We look for the pressure that brings the lattice parameter c of Zr2HfPb3Se9 (P3m1) to 9.29 Å within 0.01 Å, using r2SCAN in VASP 6.6.1. Runs are possible at 0, 1, 2 and 4 GPa, and at no other setting.

At 4 GPa, the first calculation yields 9.17 Å. The current result is too low. We use the fact that pressure usually shortens the lattice parameters and choose 2 GPa as the next setting. This run gives 9.29 Å. With this run the target 9.29 Å is met within the tolerance. The search is complete after two runs.